### Adjusting biaxial strain in the (001) plane to reach a set density for NbCl3O (P4_2/mnm)

Runs with PET-OMAD-S+D3(BJ) in UPET are used to locate the biaxial strain in the (001) plane at which the density of NbCl3O (P4_2/mnm) equals 3.491 g/cm³, within 0.010 g/cm³. Available settings for the runs: -3.6, -2.4, -1.2 and 0 %. No other values can be run.

Run 1, at 0 %, gives 3.333 g/cm³. Value too low at this point. Because stretching a crystal usually lowers its density, the correction points toward -2.4 %. Run at -2.4 %: 3.490 g/cm³. That meets the target 3.491 g/cm³ within tolerance. Search stopped after two runs.